To identify which of 11 crystals of space group I4mm reaches a formation energy of -0.256 eV/atom within 0.050 eV/atom, the formation energy is calculated candidate by candidate with PBEsol as implemented in VASP.

Each candidate's mean atomic mass, already known, is given in the table below.

| candidate | mean atomic mass (u) |
|---|---|
| TaNb3Zn2Ge4Sb2 | 93.7 |
| Zn4PbSe2S3 | 72.3 |
| Hf2TiNb2C5 | 65.1 |
| ZrAlMoN3 | 42.7 |
| TaWMo | 153.6 |
| ReWMo2O12 | 47.1 |
| ZrTaCu | 111.9 |
| CoNi2Pd2 | 77.8 |
| La3ScIn4 | 115.1 |
| KNa2LiO2 | 20.7 |
| TaW2MoSi6Ge2 | 79.9 |

For crystals of space group I4mm, it is known from earlier results that the formation energy is mostly higher where the mean atomic mass is higher. This relation served as a guide in the search. Calculation of CoNi2Pd2 as the first candidate yields 0.042 eV/atom. To lower the result, a crystal with a lower mean atomic mass is selected: Hf2TiNb2C5 (65.1 u). Its calculation yields -0.847 eV/atom. From a straight line through the last two points, the target is expected near a mean atomic mass of 73.5 u. Among those remaining, Zn4PbSe2S3 (72.3 u) is nearest, and its calculation gives -0.437 eV/atom. After three runs, the search was concluded without a match. A mean atomic mass between 72.3 u and 77.8 u is indicated for the sought crystal by the guiding rule and the data collected, but no untried candidate lies within that range. The nearest result was that of Zn4PbSe2S3, -0.437 eV/atom.